# Searching crystals that contain calcium for a target bulk modulus

Among 13 crystals that contain calcium, the aim is to find one whose bulk modulus equals 58.9 GPa to within 5.0 GPa. Candidates are calculated one after another with MACE-MPA-0+D3(BJ) in MACE 0.3.16.

For each candidate, the mean nearest-neighbour distance is known from earlier calculations and is given below.

| candidate | structure | mean nearest-neighbour distance (Å) |
|---|---|---|
| CaHfAl2O6 | P4/mmm | 1.968 |
| BaCaTi2O6 | P4mm | 2.048 |
| CaHgO2 | R-3m | 2.088 |
| CaZn3O4 | Pmm2 | 2.021 |
| Ba2CaTi3O9 | Cmmm | 2.129 |
| CaMg7Si4 | P-43m | 2.726 |
| CaZn3O4 | R-3m | 2.196 |
| NaCa2LiSi2H2O8 | P1 | 1.613 |
| CaAgPO4 | Cmcm | 1.777 |
| CaSn3Se2S2 | P4/mmm | 2.930 |
| Ca3SiO | Pm-3m | 2.549 |
| CaZnO2 | R3m | 2.051 |
| Ca6Si2SO | C2/m | 2.519 |

Among crystals that contain calcium, a larger mean nearest-neighbour distance mostly goes with a smaller value of bulk modulus, according to earlier results. The search makes use of this.

The search starts with Ca3SiO, whose bulk modulus comes out as 66.0 GPa.

This result is too high, so the next candidate has a larger mean nearest-neighbour distance: CaMg7Si4, with 2.726 Å. It gives 56.3 GPa.

The crystal therefore meets the requirement, and no further candidate is examined.